For InCdCuO3 (P3m1), the aim is a volume per atom of 10.81 Å³, within 0.07 Å³. The question is what pressure gets there, and PET-MAD-S 1.6 calculations in UPET answer it. The calculations can only be run at a fixed set of settings: 0, 5, 10, 15 and 20 GPa.

The search opens at 0 GPa, with a result of 12.17 Å³. The result so far is too high, and physics points the way: pressure lowers the volume per atom. Moving accordingly to 10 GPa gives 11.39 Å³. Closer, but not close enough. Pushing on to 15 GPa gives 11.09 Å³. By a linear estimate from the last two runs, the target lies near 19.7 GPa. The run at 20 GPa, the nearest setting available, gives 10.83 Å³. Close enough: the search is complete.

Laid out in order, the runs described above look like this.

```
pressure (GPa),volume per atom (Å³)
0,12.17
10,11.39
15,11.09
20,10.83
```